Here the target is a formation energy of −0.46 eV/atom for Ni2PdPtGe4 (Pm), within 0.01 eV/atom, and the quantity we vary is the share of Ge replaced by Si. Calculations are done with MACE-MPA-0 in MACE 0.3.16. Keep in mind that calculations are available only at 0, 25, 50, 75 and 100 %, so the answer has to be one of these settings.

At 75 %, the first calculation yields −0.52 eV/atom.

The value is below the target. With only one point we cannot yet tell the direction, so we try 100 %, which gives −0.56 eV/atom.

We moved away from the target, so the next run is at 50 %, in the opposite direction. It gives −0.46 eV/atom.

That is close enough to the target of −0.46 eV/atom, and the search ends after three runs.